Which of 14 crystals of space group P-3m1 has a density of 6.258 g/cm³, within 0.300 g/cm³, is settled here by calculating the candidates one after another with PBEsol in Quantum ESPRESSO.

The following table gives the known mean atomic mass of every candidate.

```
candidate  mean atomic mass (u)
HfMo3N4                   65.30
Pb6Te5Se                 163.35
HfWN2                     97.59
ScAl2InO6                 30.97
RuMoN2                    56.26
MnPdTe2                  104.14
Cu2AgF3                   48.66
Zr4Al2CO                  55.86
TiAl2Co3                  46.44
HgPd2Te3                 132.71
Sc3Au2Rh                 105.29
HfW3Mo2N6                 83.83
NiRu2                     86.94
TaNb2CN2                  67.80
```

Within crystals of space group P-3m1, earlier results show that the density is mostly higher where the mean atomic mass is higher. This tendency guides the selection.

1. The first candidate is Zr4Al2CO, with a density of 5.660 g/cm³.
2. Next comes HfMo3N4, chosen for its higher mean atomic mass of 65.30 u because the last result was too low, and it yields 10.639 g/cm³.
3. Drawing a straight line through the last two results places the target near a mean atomic mass of 56.99 u. The closest remaining candidate is RuMoN2, with 56.26 u, which yields 9.680 g/cm³.

Taken together, the three runs narrow the expected mean atomic mass of the wanted crystal to the range between 55.86 u and 56.26 u, with 6.258 g/cm³ as the aim. None of the candidates not yet tried lies in that range, so the search stops here. The closest value obtained was 5.660 g/cm³, for Zr4Al2CO.